Looking for the right density among crystals of two elements

Here the goal is a density of 5.7 g/cm³, to within 0.3 g/cm³, and the candidates are 12 crystals of two elements. Using PBE in SIESTA 5.4.2, we calculate them one at a time.

What we already know is the mean atomic mass of each crystal:

| candidate | mean atomic mass (u) |
|---|---|
| LaTe (rock salt) | 133.25 |
| PbO (P4/nmm) | 111.60 |
| GaAs (zinc blende) | 72.32 |
| GaP (zinc blende) | 50.35 |
| PdBi2 (Fmmm) | 174.79 |
| SiO2 (P6_222) | 20.03 |
| VO2 (P2_1/c) | 27.65 |
| SiO2 (R32) | 20.03 |
| ZrO (P4/mmm) | 53.61 |
| CuO (CsCl type) | 39.77 |
| In2Pt (antifluorite) | 141.57 |
| VO2 (I4/m) | 27.65 |

Among crystals of two elements, a higher mean atomic mass has mostly gone together with a higher density in earlier results. That helps decide which candidate to try. PbO goes first, and its density comes out at 8.3 g/cm³. The result is above the target, so we turn to a crystal with a lower mean atomic mass, namely ZrO (53.61 u), which gives 5.7 g/cm³. This crystal fits the target of 5.7 g/cm³, and the search ends here.